At which strain along [001] under uniaxial stress does the volume per atom of YSc2InN4 (P2/m) come to 12.55 Å³, within 0.01 Å³? Calculations with PET-MAD-S 1.6, performed in UPET 0.3.1, are used to answer this. Calculations are available only at the following settings: -1, -0.5, 0, +0.5 and +1 %.

The search begins at 0 %, which gives 12.51 Å³. The value so far is too low. Since stretching a crystal usually gives it more volume, the next run uses +0.5 %, which gives 12.55 Å³. The result is close enough to the target, and the search stops after two runs.